Here we search for one setting. What biaxial strain in the (001) plane brings the mean nearest-neighbour distance of CdSi2SnO6 (C2/c) to 1.7500 Å? We accept any result within 0.0009 Å. The runs use VASP with PBEsol. Our choice is limited to -2.4, -1.2, 0, +1.2 and +2.4 %. Any other setting is outside what we can compute.

Our starting point is +1.2 %. There the value is 1.7612 Å.

We are too high at the moment. Recall that stretching a crystal usually moves its atoms apart. This points us to -1.2 %, which gives 1.7505 Å. That is within the tolerance, so the search ends.